To find the pressure at which InCu3O2 (R-3m) has a density of 6.482 g/cm³ (within 0.040 g/cm³), I ran PBEsol calculations in SIESTA. The set of possible settings is fixed: 0, 2.5, 5, 7.5 and 10 GPa.

A first calculation at 0 GPa returns 6.059 g/cm³. So far the value is too low. The next setting follows from the fact that pressure raises the density, which points to 5 GPa. Its result is 6.470 g/cm³. That meets the target within the tolerance, and the search ends there.